The objective was a mean nearest-neighbour distance of 3.048 Å (tolerance 0.002 Å) for Cd7Sn (P4/mmm), adjusted through the shear strain between [001] and [100]. Runs were done in VASP 6.6.1 with PBEsol. The calculations could be set up at 0, +1.5, +3 and +4.5 % and at no other settings.

A first calculation at 0 % returned 3.089 Å. The initial setting was at one end of the range, and the result was too high. All remaining candidates lay on one side of it. The next run used +1.5 % and gave 3.079 Å. The step had not gone far enough. Going on to +4.5 % gave 3.049 Å. This satisfied the target value, 3.048 Å, within the tolerance. The search was stopped after three runs.